Finding the thickness of a film with (001) faces at which Rh (fcc) reaches a target density of states near the Fermi level

Target: a density of states near the Fermi level of 1.526 states/eV per atom for Rh (fcc), within 0.007 states/eV per atom. Setting to vary: thickness of a film with (001) faces. Each value is calculated with PBE in GPAW 26.7.0. Runs are possible only at 5.7, 11.5, 17.2 and 23 Å.

We start at 17.2 Å. The result is 1.490 states/eV per atom.

Too low. With one point the direction is unclear. A second run at 11.5 Å gives 1.524 states/eV per atom. Close enough. The search stops after two runs.